# BaCaHfTiO6 (I-4): band gap as controlled by biaxial strain in the (001) plane

Using LDA in VASP 6.6.1, the biaxial strain in the (001) plane was adjusted from run to run to bring the band gap of BaCaHfTiO6 (I-4) to 3.111 eV, within 0.020 eV. The available settings are limited to -4.5, -3, -1.5 and 0 %.

A first calculation at 0 % returns 2.748 eV.

An undershoot at the very first run, which used the outermost setting, leaves a single direction open. Moving one step in that direction, to −3 %, gives 2.999 eV.

A straight line through the last two runs reaches the target at about −4.3 %. The nearest available setting is −4.5 %, which gives 3.110 eV.

That lies close enough to 3.111 eV, and the search stops after three runs.